## Selecting from crystals of two elements by maximum zone-centre phonon frequency without LO shift

Among 12 crystals of two elements, we look for one whose maximum zone-centre phonon frequency without LO shift equals 491.47 cm⁻¹ to within 20.00 cm⁻¹. The maximum zone-centre phonon frequency without LO shift is calculated with PBEsol in the unnamed code, one candidate after another. From earlier calculations we already know the mean nearest-neighbour distance of each candidate, as listed in the following table.

| candidate | mean nearest-neighbour distance (Å) |
|---|---|
| TaPt (P4/mmm) | 2.79 |
| SiS2 (P3_221) | 2.14 |
| CuP2 (P2_1/c) | 2.21 |
| HfO2 (Pca2_1) | 2.06 |
| HgTe (P3_221) | 2.74 |
| CdS (R3m) | 2.52 |
| TaIr (P4/mmm) | 2.78 |
| InAs (zinc blende) | 2.64 |
| MgF2 (rutile) | 1.99 |
| In2O3 (C2/m) | 2.09 |
| Ta2O5 (Cmmm) | 1.93 |
| Ag2O (antifluorite) | 2.45 |

For crystals of two elements, earlier results suggest that the mean nearest-neighbour distance and the maximum zone-centre phonon frequency without LO shift tend to move in opposite directions: a larger mean nearest-neighbour distance mostly comes with a lower maximum zone-centre phonon frequency without LO shift. This helps us choose among the candidates. Beginning with HgTe, we find a maximum zone-centre phonon frequency without LO shift of 165.34 cm⁻¹. As the last result is too low, we pick CuP2, whose mean nearest-neighbour distance of 2.21 Å is smaller, and find 488.20 cm⁻¹. This crystal thus meets the target of 491.47 cm⁻¹ within the tolerance, and the search is complete after two runs.